We seek, among 13 crystals of the WC type, a crystal with a Fermi velocity of 8.822 ×10⁵ m/s. A deviation of 0.200 ×10⁵ m/s is accepted. Each candidate is calculated separately with LDA, using SIESTA 5.4.2. The structures used here come from an earlier relaxation with PBEsol.

The mean atomic mass requires no new calculation. The table shows it for every candidate.

```
candidate  mean atomic mass (u)
WN                           99
MgBi                        117
CoNi                         59
TiCu                         56
CoRh                         81
AgPt                        151
MoN                          55
IrRu                        147
AgMo                        102
NiAg                         83
FeNi                         57
AlCo                         43
TaP                         106
```

Earlier results for crystals of the WC type show a pattern. Those with a higher mean atomic mass mostly have a higher Fermi velocity. This guides the choice of candidates.

First, IrRu is calculated. Its Fermi velocity is 5.598 ×10⁵ m/s.

The value is too low. A higher mean atomic mass is called for, so AgPt comes next (151 u). The result is 8.689 ×10⁵ m/s.

The search is complete after two runs. This is the crystal sought.